At what share of In replaced by Al does ScIn3O6 (R3) have a volume per atom of 9.2 Å³, within 0.2 Å³? PBEsol runs in VASP 6.6.1 are used to find out. Runs are possible only at 0, 33.3, 50, 83.3 and 100 %.

At 33.3 %, the first result is 11.3 Å³. The value exceeds the target. To find the direction, a second run is made at 50 %. Result: 10.7 Å³. Right direction, too short a step. Moving on to 83.3 % gives 9.6 Å³. A straight line through the last two runs reaches the target near 95 %. The nearest available setting is 100 %, which gives 9.2 Å³. Close enough to 9.2 Å³. The search stops after four runs.

Every run mentioned so far is collected in the following table, first to last.

| share replaced (%) | volume per atom (Å³) |
|---|---|
| 33.3 | 11.3 |
| 50 | 10.7 |
| 83.3 | 9.6 |
| 100 | 9.2 |